Our task concerns SiO2 (C222_1). We look for the biaxial strain in the (001) plane at which its density is 2.20 g/cm³, within 0.01 g/cm³. The calculations use r2SCAN and run in the unnamed code. Only the following settings can be chosen for a run: -2, -1, 0, +1 and +2 %.

The first run is at 0 %. It gives 2.23 g/cm³.

The current value is too high. Here the physics helps, since stretching a crystal usually lowers its density. The next setting is therefore +1 %. It gives 2.20 g/cm³.

This value lies within the tolerance. The search ends after two runs.